We looked for a crystal among 15 films with (001) faces whose electron affinity is 2.35 eV, with a tolerance of 0.20 eV. Each candidate was calculated in turn with PBEsol in GPAW 26.7.0.

Earlier calculations give us the band gap of each candidate, listed in the following table.

```
candidate	crystal structure	film	band gap (eV)
Sr4H7F(001)	–	14 Å, F at the surface	3.0
Si(001)	diamond	16.3 Å, H-capped	0.8
CaTiO3(001)	Pnma	5.3 Å	3.1
PbSe(001)	rock salt	18.5 Å	0.6
Sr2TiO4(001)	I4/mmm	12.5 Å	2.0
RhSbS(001)	P2_13	12.0 Å	0.3
BaZrS3(001)	Pnma	13.9 Å	0.9
HfO2(001)	rutile	9.6 Å	4.0
BiVO4(001)	I4_1/a	11.6 Å	2.1
AgF(001)	rock salt	4.9 Å	0.2
HfGeO4(001)	I4_1/a	7.8 Å	3.7
ScTaO4(001)	P2_1	10.3 Å	3.3
KSbO2(001)	C2/c	4.6 Å	2.3
Mg3Ge2O5(001)	–	10 Å, Ge at the surface	1.9
Ge(001)	P4_32_12	10.5 Å, H-capped	1.2
```

Among films with (001) faces, earlier results show that a smaller electron affinity is mostly found where the band gap is larger. This guided our choice.

First we calculated ScTaO4(001): 1.26 eV. The value is below the target, so we picked BiVO4(001), which has a smaller band gap (2.1 eV). Its result is 5.09 eV. A linear estimate based on the last two results gives a band gap of about 3.0 eV. Of the remaining crystals, Sr4H7F(001) is closest at 3.0 eV, and its result is 1.13 eV. That falls short of the target. Moving to a smaller band gap, we tried KSbO2(001) at 2.3 eV, which gives 2.29 eV. This matches 2.35 eV within the tolerance, so the search is over.